We run CP2K 2026.2 with PBE at several values of the pressure until the mean nearest-neighbour distance of LiAlO2 (R-3m) lies within 0.001 Å of 1.965 Å. Runs are possible only at 0, 1.5, 3 and 4.5 GPa, and the search therefore stays within this set.

At 0 GPa, the first calculation yields 1.977 Å. So far the value is too high. We know that pressure usually brings the atoms closer together. The next run therefore uses 1.5 GPa and returns 1.971 Å.

A straight line through the two latest runs points to about 3.0 GPa. The closest available setting, 3 GPa, returns 1.965 Å. With this result inside the tolerance around the target of 1.965 Å, the search concludes after three runs.